Out of 12 crystals of space group P-3m1 that contain oxygen, I want one whose volume per atom comes to 10.9 Å³ within 0.2 Å³. The calculations use PBE in VASP, and I do them for one candidate at a time. The mean atomic mass of each candidate is known in advance, as listed here.

```
candidate    mean atomic mass (u)
NaAu3O2                    107.65
Na3TaNb2O9                  38.65
LaScAl2O6                   33.38
Ba3Nb2PbO9                  63.27
Ba2MnSnO6                   54.43
LaLuSc2O6                   49.98
Sr2Li2Mg2O5                 28.88
Na2CrCoO4                   27.61
LaYTi2O6                    41.95
ZrHf2Pb3O9                  80.92
BaSr2Zr3O9                  48.68
NaLiGe4O6                   34.70
```

I picked the candidate using earlier results for crystals of space group P-3m1 that contain oxygen, where the volume per atom is mostly larger when the mean atomic mass is higher.

The first candidate is Na2CrCoO4, with a volume per atom of 10.1 Å³.

That is too low, so the next candidate should have a higher mean atomic mass. I chose LaScAl2O6, whose mean atomic mass is 33.38 u. It gives 12.1 Å³.

From the last two runs, a straight line reaches the target at a mean atomic mass of about 29.92 u. I took Sr2Li2Mg2O5 (28.88 u), the nearest one left, and got 12.1 Å³.

Search status: ended without a candidate. The guiding rule, applied to the results so far, places the wanted mean atomic mass between 27.61 u and 28.88 u. None of the candidates I have not yet tried lies in that window. For reference, the closest value I obtained was 10.1 Å³, for Na2CrCoO4.